This problem asks for the biaxial strain in the (001) plane that brings the band gap of PbS (rock salt) to 0.453 eV, within 0.007 eV. Each run is a PBE calculation in Quantum ESPRESSO. Only the settings -1, -0.5, 0, +0.5 and +1 % are available for the runs.

A first run is made at 0 %. It gives 0.503 eV. This value is too high. Since a single run does not show in which direction to move, a second run is made at +0.5 %. It gives 0.529 eV. A linear estimate from the last two results places the target at about -0.96 %. The closest setting available, -1 %, gives 0.441 eV. The target falls between the values obtained at -1 % and at 0 %. A run at -0.5 %, between these settings, gives 0.474 eV. No available setting meets the target of 0.453 eV. The neighbouring settings -1 % and -0.5 % bracket it, yet both results fall outside the tolerance. The nearest is -1 %, at 0.441 eV, and linear interpolation between the two places the target at about -0.82 %.